The aim is to find the strain along [001] under uniaxial stress at which the density of GeS (Pnma) reaches 4.137 g/cm³, within 0.004 g/cm³. Calculations with rev-vdW-DF2 in VASP are used to answer this. Only the settings -2, -1, 0, +1 and +2 % were available for the runs.

At 0 %, the first calculation gives a value of 4.175 g/cm³.

At this point the result is too high. It is known that stretching a crystal usually lowers its density. This points the search toward +2 %, where the value is 4.135 g/cm³.

The value is close enough to the target, and the search ends after two runs.